## Which of the crystals of space group P3m1 meets a set effective hole mass

The aim was to find which of 10 crystals of space group P3m1 had an effective hole mass of 0.462 mₑ, within 0.010 mₑ. The effective hole mass was calculated for one candidate at a time with PBEsol+D3(BJ) in GPAW 26.7.0. For reference, the candidates' band gaps from earlier calculations were as follows.

| candidate | band gap (eV) |
|---|---|
| Zn3BeS4 | 2.67 |
| GaBSbP | 0.58 |
| AlGa2P3 | 1.44 |
| BeCdSeS | 1.01 |
| AlIn2AsP2 | 0.78 |
| Al3SbAsP | 0.36 |
| AlGa2Sb3 | 0.48 |
| Ga2InP3 | 1.06 |
| Al4Ga2As5P | 1.13 |
| Al3Sb2As | 0.53 |

The search drew on earlier results for crystals of space group P3m1, in which a larger band gap mostly coincided with a larger effective hole mass. First, Al3Sb2As was calculated. Its effective hole mass came out as 0.203 mₑ. Since the value fell short of the target, AlGa2P3 was chosen for its larger band gap of 1.44 eV. Its result was 0.246 mₑ. The result lay below the target. The next candidate, Zn3BeS4, had a larger band gap (2.67 eV) and gave 0.493 mₑ. The search, aimed at 0.462 mₑ, stopped with no candidate left to try in the indicated range. The data collected and the rule guiding the search put the band gap of the wanted crystal between 1.44 eV and 2.67 eV. The closest value obtained was 0.493 mₑ, for Zn3BeS4.